# Status of the search among crystals of two elements for a wanted density

This search covers 13 crystals of two elements. The target is a density of 6.8 g/cm³, with a tolerance of 0.4 g/cm³, and I calculate the candidates singly with PBE in CP2K.

Here is the mean atomic mass of every candidate, known in advance.

\begin{tabular}{lr}
\hline
candidate & mean atomic mass (u) \\
\hline
ScB2 (P6/mmm) & 22.2 \\
MgCd3 (R-3m) & 90.4 \\
Bi4P (I4/mmm) & 173.4 \\
ZnS (R3m) & 48.7 \\
WO3 (ReO3 type) & 58.0 \\
MgF2 (fluorite) & 20.8 \\
CuRe (P4/mmm) & 124.9 \\
CoGe (P2\_13) & 65.8 \\
PtGe (P2\_13) & 133.9 \\
CuSn (R-3m) & 91.1 \\
Al3Ir (C2/m) & 68.3 \\
Al3Ge (P6\_3/mmc) & 38.4 \\
Cr3Ge (Pm-3n) & 57.2 \\
\hline
\end{tabular}

I used a trend from earlier results for crystals of two elements. Those with a higher mean atomic mass mostly also have a higher density. Starting with CuSn, I get 7.7 g/cm³ for the density. Since the result is too high, I moved to MgCd3, whose mean atomic mass is lower at 90.4 u. The result is 6.6 g/cm³. I therefore ended the search here, since this is the crystal I set out to find.